# Screening crystals of three elements for a target effective hole mass

Target: an effective hole mass of 1.63 mₑ, within 0.07 mₑ. Candidates: 15 crystals of three elements. Method: mBJ in VASP 6.6.1, one candidate per run. We used structures relaxed with PBE. For each candidate, the minimum direct gap is known from earlier calculations. The values are as follows.

| candidate | structure | minimum direct gap (eV) |
|---|---|---|
| LiGaS2 | R3m | 2.80 |
| In6P5N | C222 | 0.81 |
| ScNbO4 | P-4m2 | 2.91 |
| Mg4Zn3O7 | R3m | 4.01 |
| Zn3HgS4 | P3m1 | 1.99 |
| Sr2ZnP2 | Ibam | 1.76 |
| MgZn6O7 | Imm2 | 2.71 |
| LuScO3 | C2/m | 5.21 |
| ZnHgSe2 | P3m1 | 0.92 |
| GaBiO3 | P6_3/mmc | 3.05 |
| LiInO2 | Cmmm | 3.21 |
| AlAuSe2 | P6_3/mmc | 1.98 |
| ZrHfO4 | P-4m2 | 5.37 |
| LiBS2 | R3m | 1.74 |
| ZrHf3O8 | P-4m2 | 5.40 |

In earlier results for crystals of three elements, a larger effective hole mass mostly comes with a larger minimum direct gap. Candidates are chosen with this in mind.

1. First, In6P5N: the effective hole mass is 0.21 mₑ.
2. Since this is too low, a crystal with a larger minimum direct gap is taken next: Mg4Zn3O7, with a minimum direct gap of 4.01 eV, which gives 1.62 mₑ.

This crystal is the one sought, and the search stops.